Calculations with PBEsol in GPAW were made to find at which strain along [0001] under uniaxial stress the density of InAs (wurtzite) would come to 5.551 g/cm³, with a tolerance of 0.005 g/cm³. Calculations could be performed at 0, +1, +2 and +3 %, and at these settings alone.

The value obtained in the first run, at 0 %, was 5.615 g/cm³. The value obtained so far was too high. Since stretching a crystal usually lowers its density, the next run used +1 %, which gave 5.584 g/cm³. A straight line through the last two runs reached the target at about +2.1 %. The nearest available setting was +2 %, which gave 5.553 g/cm³. Since the value was within the tolerance, the search concluded, having required three runs in all.

All calculations mentioned in this section appear below, listed in the sequence in which they were run.

| strain (%) | density (g/cm³) |
|---|---|
| 0 | 5.615 |
| 1 | 5.584 |
| 2 | 5.553 |